### On the biaxial strain in the (010) plane required for a given band gap in CaMgH4 (P2_1/m)

The question addressed here is what biaxial strain in the (010) plane gives CaMgH4 (P2_1/m) a band gap of 2.66 eV, allowing a deviation of 0.01 eV. It is answered by calculations with SCAN in VASP. The geometries were taken from an earlier relaxation performed with PBE. Calculations are available only at -2.25, -1.5, -0.75 and 0 %.

At 0 %, the initial calculation yields 2.80 eV.
With the first run at the outermost setting and its value too high, only settings on the opposite side are left to consider. The next run, at −0.75 %, gives 2.76 eV.
A linear estimate from the last two results places the target near −2.62 %, so the next run is made at −2.25 %, yielding 2.66 eV.
This agrees with the target of 2.66 eV within the tolerance, and the search ends after three runs.